# Matching a desired density within a set of crystals of space group Pmm2

To find a crystal among 12 crystals of space group Pmm2 whose density is 17.13 g/cm³, within 0.50 g/cm³, we run vdW-DF-cx calculations in SIESTA 5.4.2 for one candidate at a time. We already know the mean atomic mass of every candidate, as the table below shows.

```
candidate,mean atomic mass (u)
TiVW2S8,60
Nb3Zn,86
TiHgCl2O2,59
NbPtIrW5,175
ZrHfSe2O2,77
CaPbPI,101
CuAu2Sn,144
Ta5NbPtIr,173
La2ScTa,126
NbWSeS3,75
CdHgPBr,106
VW2MoS8,64
```

Earlier results help here. Among crystals of space group Pmm2, those whose mean atomic mass is higher mostly have a density that is higher, and this guides the choice.

A first calculation for VW2MoS8 yields a density of 6.14 g/cm³.

That falls short, so a crystal with a higher mean atomic mass is next. For NbPtIrW5, with a mean atomic mass of 175 u, we find 18.38 g/cm³.

Joining the two most recent results by a straight line, the target should lie at a mean atomic mass of roughly 164 u. We therefore try Ta5NbPtIr (173 u) and obtain 16.99 g/cm³.

This is the crystal we wanted, and the search ended after three runs.